# A survey of films that contain yttrium for a prescribed electron affinity

Among 9 films that contain yttrium, a crystal is sought with an electron affinity of 1.4 eV, within a tolerance of 0.1 eV. The electron affinity of each candidate is calculated in turn with LAK, using VASP. These calculations start from structures that had already been relaxed with PBEsol.

The band gap of each candidate is known from earlier calculations and is listed below.

| candidate | crystal structure | film | band gap (eV) |
|---|---|---|---|
| YSc4N5(110) | I4/m | 15.3 Å | 0.813 |
| Y2ScAlO6(11-20) | P-6m2 | 5.3 Å | 3.349 |
| YScIn2N4(010) | – | 9 Å, Y at the surface | 1.694 |
| YAl2N3(110) | Cmc2_1 | 15.0 Å | 2.351 |
| YOF(0001) | R-3m | 18.8 Å | 5.269 |
| Na2YBiS4(11-20) | – | 8 Å, Y at the surface | 3.151 |
| YInN2(001) | I4_1/amd | 11.6 Å | 0.469 |
| LaYO3(11-20) | P3m1 | 7.6 Å | 3.232 |
| YHSe(11-20) | P-6m2 | 9.5 Å | 2.129 |

Among films that contain yttrium, a larger band gap has in earlier results mostly gone together with a smaller electron affinity. The search draws on this tendency.

1. The search begins with Y2ScAlO6(11-20), whose electron affinity is calculated to be 1.8 eV.
2. The result lies above the target. A candidate with a larger band gap is therefore selected, namely YOF(0001), at 5.269 eV, and its calculation yields 1.4 eV.

The result matches the target of 1.4 eV, so this crystal is the one sought.